### A target density among crystals that contain oxygen

Which of 13 crystals that contain oxygen has a density of 8.83 g/cm³, within 0.20 g/cm³? The density is calculated with PBEsol in Quantum ESPRESSO 7.5, one candidate at a time.

The mean atomic mass of each candidate is already known:

```
candidate	structure	mean atomic mass (u)
ZrTiPb2O6	I4mm	64.95
ScGaO3	Pnma	32.54
CdSnSeO2	P4/mmm	68.42
NaAgO	P-43m	48.95
Ba6GeO8	Fm-3m	68.31
ZrWO5	I4mm	50.72
Mg3ZnO4	P-43m	25.29
LiAlGeO4	I-4	24.36
Bi2SO2	P-3m1	96.40
La3NbO7	Cmcm	56.51
CaTi4Cu3O12	Im-3	30.71
Mg5Zn3O8	I4/mmm	27.85
Ba3HfTiO7	I4mm	62.53
```

Earlier results for crystals that contain oxygen show that those with a higher mean atomic mass mostly have a higher density. This guides the choice of candidate.

For ZrWO5, the first candidate, the density comes out as 4.32 g/cm³. That is too low, so the next candidate has a higher mean atomic mass: Bi2SO2, at 96.40 u. It gives 8.78 g/cm³. This meets the target: Bi2SO2, with 8.78 g/cm³. Total: two runs.